**Locating a target effective electron mass within a set of crystals that contain indium**

We sought which of 11 crystals that contain indium has an effective electron mass of 0.6 mₑ, within 0.1 mₑ, calculating the effective electron mass one candidate at a time with PBE in CP2K 2026.2.

Earlier calculations provide the band gap for every candidate, as summarized below.

```
candidate	structure	band gap (eV)
TaInO4	P2/c	3.48
AlIn2As2P	I-4m2	0.39
TaInGe2O6	P4/mmm	0.85
CsInPb2F6	R3	3.63
GaInBi2O6	P-6m2	1.23
AlGa4In3O12	P-3m1	1.57
ScAlGaInSe6	Cm	0.58
In2CdTe2Se2	Aem2	0.63
InBN2	P3m1	0.77
Al3InO6	Pm	1.62
Ca3In2N4	C2/c	0.83
```

In earlier results for crystals that contain indium, crystals with a larger band gap mostly had a larger effective electron mass as well, which guides the selection here.

For the first candidate, Ca3In2N4, the calculation gives 0.2 mₑ.

The value lies below the target, and the next candidate, Al3InO6, has a larger band gap of 1.62 eV. It yields 0.3 mₑ.

With the result below the target, we turned to TaInO4, whose band gap of 3.48 eV is larger, and found 1.0 mₑ.

The search therefore concludes without finding a suitable crystal. According to the guiding rule and the values obtained so far, the band gap of the wanted crystal should lie between 1.62 eV and 3.48 eV, but every untried candidate lies outside this window. The nearest value, 0.3 mₑ, was found for Al3InO6.